Among 12 sheets that contain selenium, the search looks for an electron affinity of 3.894 eV, allowing 0.070 eV. Each candidate is calculated separately with optB88-vdW in VASP 6.6.1. The geometries had been relaxed with PBE+D3(BJ) before the present calculations. Known values of the band gap, from previous calculations, for all candidates:

\begin{tabular}{lrr}
\hline
candidate & form & band gap (eV) \\
\hline
PtSnSe4 & 2 layers & 0.5 \\
PtSe2 & 2 layers & 0.2 \\
Sb2Se3 & single layer & 0.6 \\
ZrHfSe4 & 2 layers & 0.3 \\
GeSnSe4 & single layer & 0.2 \\
Bi2Se3 & 2 layers & 0.5 \\
WMoSe4 & single layer & 1.5 \\
WSeS & 2 layers & 1.1 \\
SnSeS & 5 layers & 0.7 \\
WSe2 & 5 layers & 1.0 \\
Mo2SeS3 & 2 layers & 1.0 \\
InSe & single layer & 1.6 \\
\hline
\end{tabular}

For sheets that contain selenium, earlier results link a larger band gap to a smaller electron affinity in most cases. Candidates are chosen with this in mind.

First, PtSnSe4 is calculated. Result: 5.058 eV. The value is too high. The candidate WMoSe4 has a larger band gap, 1.5 eV, and its result is 3.937 eV. With 3.937 eV, WMoSe4 meets the target. The search ends after two runs.